### Finding the strain along [010] under uniaxial stress at which Ge4Se3S (Pm) reaches a set minimum direct gap

The aim is to find the strain along [010] under uniaxial stress at which Ge4Se3S (Pm) has a minimum direct gap of 1.240 eV, to within 0.010 eV. The runs use mBJ in VASP. Before these calculations, the structures were relaxed with r2SCAN+rVV10. Only the settings -2, -1, 0, +1 and +2 % are available, so the search is limited to these values.

The search opens with a run at 0 %, which gives 1.287 eV. That is too high. One run does not show which way to go, so a second run follows at +2 %. It gives 1.390 eV. From the last two runs, a linear estimate points to -0.9 %. Rounding to the nearest available setting, we run at -1 % and obtain 1.239 eV. That result is close enough to the target of 1.240 eV, and we stop after three runs.